# Crystals of space group C2/m that contain tellurium: search for a prescribed maximum atomic spin moment

This section describes a search among 11 crystals of space group C2/m that contain tellurium for one whose maximum atomic spin moment equals 2.875 μB, within 0.100 μB. Each candidate is calculated individually with PBEsol in VASP.

The table below lists the previously calculated volume per atom for each of the candidates.

```json
[
  {"candidate": "VBiTe4", "volume per atom (Å³)": 28.16},
  {"candidate": "V2TeSe", "volume per atom (Å³)": 18.04},
  {"candidate": "Na2Cu2TeO6", "volume per atom (Å³)": 12.40},
  {"candidate": "VCr2Te4", "volume per atom (Å³)": 22.34},
  {"candidate": "VPt2Te2Se4", "volume per atom (Å³)": 21.88},
  {"candidate": "Cu2Ag2TeO6", "volume per atom (Å³)": 13.78},
  {"candidate": "LiFeAgTe2", "volume per atom (Å³)": 25.12},
  {"candidate": "Sr2FeTeO6", "volume per atom (Å³)": 15.29},
  {"candidate": "MnCr2Te4", "volume per atom (Å³)": 22.55},
  {"candidate": "Fe3Te4", "volume per atom (Å³)": 19.29},
  {"candidate": "MnPb4Te3S2", "volume per atom (Å³)": 28.27}
]
```

In earlier results for crystals of space group C2/m that contain tellurium, those with a larger volume per atom have mostly shown a larger maximum atomic spin moment. The search makes use of this relation when selecting candidates.

For MnPb4Te3S2, the first crystal considered, the calculation gives 4.192 μB. Being above the target, this result points to a crystal with a smaller volume per atom. VCr2Te4, whose volume per atom is 22.34 Å³, gives 2.933 μB. This is the crystal that was sought, and the search concludes here.